The question is which of 10 films with (110) faces that contain nitrogen has a band gap of 1.4 eV, within 0.1 eV. I answer it by calculating the candidates one after another with PBE in Quantum ESPRESSO.

For each candidate, the mean nearest-neighbour distance from earlier calculations is listed below.

| candidate | crystal structure | film | mean nearest-neighbour distance (Å) |
|---|---|---|---|
| YSc2In2N5(110) | I4mm | 4.7 Å | 2.22 |
| GaN(110) | zinc blende | 9.6 Å | 1.93 |
| Hf5CN4(110) | I4/m | 15.3 Å | 2.21 |
| ZrHfCN(110) | P4/mmm | 6.9 Å | 2.25 |
| Y2Sc2InN5(110) | I4/mmm | 4.7 Å | 2.21 |
| ZrInCN(110) | P4/mmm | 7.0 Å | 2.24 |
| ZrHfN2(110) | P4/mmm | 4.6 Å | 2.22 |
| Ca3BN3(110) | P4/mmm | 12.6 Å | 1.90 |
| InN(110) | zinc blende | 3.6 Å | 2.07 |
| TiNbCN(110) | P4/mmm | 4.4 Å | 2.09 |

Earlier results for films with (110) faces that contain nitrogen show that those with a larger mean nearest-neighbour distance mostly have a smaller band gap, and I used this to guide my choice.

First I calculated Y2Sc2InN5(110), and the band gap is 0.4 eV. The value is too low. So the next pick is GaN(110), whose mean nearest-neighbour distance is smaller, at 1.93 Å. It gives 1.5 eV. I therefore ended the search here, since this is the crystal I set out to find.